### Selecting from crystals of space group P3m1 by elastic constant C11

Target: an elastic constant C11 of 310.38 GPa ± 10.00 GPa, sought among 13 crystals of space group P3m1. Each candidate is a separate PET-OMat-S calculation in UPET.

The candidates and their volumes per atom, as obtained in earlier calculations, are as follows:

| candidate | volume per atom (Å³) |
|---|---|
| Al3Ga2InSb6 | 31.20 |
| Si5Ge3C4 | 14.30 |
| CuAg2Sn | 18.59 |
| Cu2AgRh | 13.99 |
| AlIn2As3 | 27.50 |
| Zr4Ta2CN5 | 12.24 |
| TaNbN | 13.73 |
| ZnBeTeSe | 23.18 |
| NiAgAu4Sn6 | 22.68 |
| Mg2Zn2TeS3 | 23.97 |
| Co2Ni6Si3Ge | 11.09 |
| GaIn2AsN2 | 18.33 |
| CoPt2Mo3Si3 | 16.19 |

Earlier results for crystals of space group P3m1 show that those with a larger volume per atom mostly have a lower elastic constant C11, and this guided the choice of candidates. AlIn2As3 is calculated first and gives 96.40 GPa. Too low. Moving to a smaller volume per atom, the search takes CoPt2Mo3Si3, at 16.19 Å³, which returns 225.30 GPa. As the result falls short of the target, the next candidate has a smaller volume per atom. Co2Ni6Si3Ge (11.09 Å³) yields 316.75 GPa. This crystal meets the target within the tolerance, and the search finished after three runs.